Target: a density of 13.991 g/cm³ for HfW2MoN4 (P-6m2), within 0.007 g/cm³. Variable: strain along [0001] under uniaxial stress. Method: PBEsol in VASP. The calculations can be done at 0, +0.5, +1 and +1.5 % and at no other setting.

At +1 %, the first run gives 13.978 g/cm³. Because stretching a crystal usually lowers its density and the current value is too low, the next setting to try is 0 %. This yields 14.042 g/cm³. The target lies between the results at 0 % and +1 %. The next run is at +0.5 %, between them. It gives 14.011 g/cm³. The search ends without a match. The target 13.991 g/cm³ falls between the results for +0.5 % and +1 %, two neighbouring settings. Neither lies within the tolerance. +1 % comes closest, at 13.978 g/cm³. Linear interpolation puts the target near +0.80 %.